For La3BePS4 (P-43m), the question was at which biaxial strain in the (111) plane its volume per atom would equal 25.56 Å³, to within 0.04 Å³. Runs with PET-OMAD-S in UPET were made to answer it. Runs were possible at 0, +1.2, +2.4 and +3.6 % and at no intermediate or further settings.

At 0 %, the first run gave 24.85 Å³.
The value so far was too low. Since stretching a crystal usually gives it more volume, the next run used +2.4 %, which gave 25.31 Å³.
A straight line through the last two runs reached the target at about +3.7 %. The nearest available setting was +3.6 %, which gave 25.56 Å³.
The search was therefore finished, having reached 25.56 Å³ within the tolerance.

For reference, the runs were gathered in the following table in chronological order.

| strain (%) | volume per atom (Å³) |
|---|---|
| 0 | 24.85 |
| 2.4 | 25.31 |
| 3.6 | 25.56 |